At which strain along [11-20] under uniaxial stress does the uniaxial stress of Se (P3_221) come to -0.31 GPa, within 0.05 GPa? Calculations with PBE+D3(BJ) in Quantum ESPRESSO give the answer. Keep in mind that runs exist for -1.6, -0.8, +0.8 and +1.6 % only.

A first calculation at -0.8 % yields -0.20 GPa. The value so far is too high. Since more stretching needs more tensile stress, the next run moves to -1.6 %, which gives -0.43 GPa. The search ends without a match. Between -1.6 % and -0.8 % the result crosses -0.31 GPa, yet both miss the tolerance. -0.8 % comes closest, giving -0.20 GPa. By linear interpolation, the target would be reached near -1.18 %.